## Candidates among crystals that contain gallium for a chosen elastic constant C13

The aim is to find which of 8 crystals that contain gallium has an elastic constant C13 of 33.2 GPa, to within 3.0 GPa. The elastic constant C13 is calculated for one candidate at a time with r2SCAN in the unnamed code.

Previously calculated values of the volume per atom are as follows for each candidate.

\begin{tabular}{lrr}
\hline
candidate & structure & volume per atom (Å³) \\
\hline
Ga2In5N7 & R3m & 14.4 \\
GaIn6Sb7 & R3 & 34.2 \\
Ga2In5As7 & R3m & 26.9 \\
Ga3AsN2 & I-4m2 & 14.6 \\
Zn2GaPN4 & I-4 & 10.6 \\
GaIn6P7 & R3 & 24.9 \\
GaIn6As7 & R3 & 27.6 \\
Ga2In5Sb7 & R3m & 33.4 \\
\hline
\end{tabular}

Earlier results for crystals that contain gallium show that those with a larger volume per atom mostly have a lower elastic constant C13, which guides the choice of candidate.

First, Ga3AsN2 is calculated: 103.9 GPa. The result exceeds the target, so a crystal with a larger volume per atom is needed. Ga2In5As7, with 26.9 Å³, gives 32.9 GPa. This crystal is therefore the one that was looked for, and no further candidates need checking.